**Finding the share of S replaced by Te at which Zn2SeS (P-4m2) reaches a target density**

To find the share of S replaced by Te that brings the density of Zn2SeS (P-4m2) to 4.8 g/cm³ (tolerance 0.1 g/cm³), we ran a series of PBEsol calculations in VASP. Only the settings 0, 33.3, 66.7 and 100 % are accessible in the present set of runs.

Our initial setting of 33.3 % gives 5.1 g/cm³. To establish a direction after this too-high value, we calculated at 66.7 %, obtaining 5.4 g/cm³. That step moved away from the target. Reversing direction to 0 % yields 4.8 g/cm³. No further settings were tried, as this value falls within the tolerance. The search thus required three runs.